## Which of the crystals that contain gallium has the maximum zone-centre phonon frequency without LO shift we want?

Which of these 10 crystals that contain gallium has a maximum zone-centre phonon frequency without LO shift of 599.66 cm⁻¹, within 20.00 cm⁻¹? We calculate the maximum zone-centre phonon frequency without LO shift for one candidate at a time, using PBEsol in SIESTA 5.4.2.

Earlier calculations give us the mean nearest-neighbour distance of every candidate, listed here:

```
candidate   structure  mean nearest-neighbour distance (Å)
GaAgO2       P6_3/mmc                               2.0274
GaSbAs2           R3m                               2.5478
GaP         rock salt                               2.5601
GaAlSb2          P3m1                               2.6681
GaInP2          P-4m2                               2.4333
Zr6Ga2Ag        P-62m                               2.8487
GaInAs2         P-4m2                               2.5338
Mg2GaCuSe4      I-42m                               2.4818
ScGaN2         P4/mmm                               2.1859
GaInSe2        P4/mmm                               2.8532
```

For crystals that contain gallium, a larger mean nearest-neighbour distance mostly goes with a lower maximum zone-centre phonon frequency without LO shift, as earlier results show. That helps us decide which candidate to try. For GaP, the first one we try, the maximum zone-centre phonon frequency without LO shift is 166.73 cm⁻¹. Too low. So we look for a smaller mean nearest-neighbour distance and choose GaAgO2, at 2.0274 Å. Its result is 682.16 cm⁻¹. With a straight line through the last two results, the target should be at a mean nearest-neighbour distance of about 2.1127 Å. Nearest to that among the rest is ScGaN2, at 2.1859 Å, which gives 549.68 cm⁻¹. This search ends without finding the crystal we wanted. According to the results so far and the rule we used to choose candidates, its mean nearest-neighbour distance should lie between 2.0274 Å and 2.1859 Å. None of the untried candidates has a mean nearest-neighbour distance in that range. Over all three runs, the closest result was the one for ScGaN2, at 549.68 cm⁻¹.